# Search among crystals that contain tantalum for a wanted effective electron mass

Calculations with rSCAN in Quantum ESPRESSO 7.5 were run one candidate at a time to find which of 8 crystals that contain tantalum had an effective electron mass of 0.57 mₑ, within 0.08 mₑ. Before these calculations, the structures were relaxed with r2SCAN.

The band gap of each candidate was already known from earlier calculations and is listed below.

| candidate | band gap (eV) |
|---|---|
| TaNb2VO10 (Pm) | 1.286 |
| NaTaO3 (R-3) | 4.819 |
| KNaTa2O6 (R3) | 4.628 |
| KTaO3 (cubic perovskite) | 2.261 |
| Na2TaNbS6 (R3) | 1.165 |
| Ba3CaTa2O9 (P6_3/mmc) | 3.914 |
| Na2TaNbO6 (Pmm2) | 2.504 |
| KTaO3 (R-3) | 4.625 |

Among crystals that contain tantalum, earlier results indicated that the effective electron mass was mostly larger where the band gap was larger. The search was guided by this. The calculation for the first candidate, TaNb2VO10, gave 1.99 mₑ. Because the last result was too high, Na2TaNbS6, with a smaller band gap of 1.165 eV, was calculated next and gave 0.54 mₑ. This was the crystal we had been looking for, and the search ended there.